### Searching crystals of space group P4/mmm that contain nitrogen for a given shear modulus

This section searches 12 crystals of space group P4/mmm that contain nitrogen for a shear modulus of 78 GPa, with a tolerance of 3 GPa. We compute the shear modulus of one candidate after another with SevenNet-l3i5 in SevenNet. Previous calculations provide the formation energy of all candidates, and the following table summarizes them.

```
candidate  formation energy (eV/atom)
HfCrN2                         -1.088
Cu6PdRuN2                       0.330
Cr6PdRuN2                      -0.282
TiRuCN                         -0.182
NbMoCN                         -0.363
TiCrN2                         -1.090
Mg3BN3                         -0.874
Hf2CN                          -1.463
Zr3HfN4                        -1.738
NbCrCN                         -0.348
YScN2                          -1.752
ZrCrN2                         -0.961
```

The choice of the next candidate follows a trend seen in earlier results for crystals of space group P4/mmm that contain nitrogen: a higher formation energy mostly comes with a lower shear modulus. We take Cr6PdRuN2 first and obtain a shear modulus of 67 GPa. This result is too low, so we turn to a crystal with a lower formation energy: NbMoCN, whose formation energy is -0.363 eV/atom. It gives 77 GPa. With this crystal the search reaches its goal. It takes two runs in all.